Search over biaxial strain in the (111) plane for a target maximum zone-centre phonon frequency without LO shift in NbC (rock salt)

Objective: a maximum zone-centre phonon frequency without LO shift of 494.7 cm⁻¹ ± 1.0 cm⁻¹ for NbC (rock salt), reached by adjusting the biaxial strain in the (111) plane. Method: PET-OMat-S, run in UPET 0.3.1. Runs can only be made at the following settings: -0.8, 0, +0.8 and +1.6 %.

Starting at 0 %, the result is 476.1 cm⁻¹.

The result lies below the target. A second run at +1.6 % is made to find the direction and yields 469.4 cm⁻¹.

The value moved away from the target, so −0.8 %, on the opposite side, is run next. Result: 494.2 cm⁻¹.

The search ends here, since the result is close enough to the target. Total: three runs.